### Al4As3P (Pmm2): finding the share of Al replaced by Pb that gives a chosen lattice parameter b

Which share of Al replaced by Pb puts the lattice parameter b of Al4As3P (Pmm2) at 8.0041 Å, within 0.0200 Å? Calculations with MACE-MPA-0 in MACE settle it. Runs are only available at 0, 6.25, 12.5 and 25 %.

A first run at 6.25 % gives 8.0443 Å. Too high. With one point the direction is unclear, so a second run at 25 % gives 8.3365 Å.

Wrong way. Going to the other side, 0 % gives 8.0008 Å. This is within the tolerance, and the search is done.

The table lists every run from above in the order it was made.

\begin{tabular}{lr}
\hline
share replaced (\%) & b (Å) \\
\hline
6.25 & 8.0443 \\
25 & 8.3365 \\
0 & 8.0008 \\
\hline
\end{tabular}